One of 13 crystals with the Heusler structure with an elastic constant C44 of 106.8 GPa, within a tolerance of 3.0 GPa, is sought. The candidates are calculated in turn with LDA, using GPAW.

For each candidate, the mean nearest-neighbour distance has already been calculated. The values are given below.

| candidate | mean nearest-neighbour distance (Å) |
|---|---|
| TiZnCu2 | 2.525 |
| ZrZnCu2 | 2.621 |
| Li2CuBi | 2.736 |
| Al2AuPd | 2.668 |
| ScGaCu2 | 2.612 |
| TiGaCu2 | 2.547 |
| HfZnCu2 | 2.606 |
| TiInCu2 | 2.637 |
| MgZnAg2 | 2.722 |
| TiTaMo2 | 2.716 |
| Ga2CuIr | 2.585 |
| NaLi2As | 2.722 |
| TiNi2Sn | 2.586 |

The choice is guided by a trend seen in earlier results for crystals with the Heusler structure: among them, a larger mean nearest-neighbour distance mostly goes with a lower elastic constant C44.

The calculation is first performed for TiZnCu2, yielding an elastic constant C44 of 114.6 GPa. To lower the result, a crystal with a larger mean nearest-neighbour distance is required, and TiGaCu2, with 2.547 Å, is selected. It gives 106.7 GPa. The result lies within the tolerance of the target, so this is the crystal that was looked for, and the search is concluded after two runs.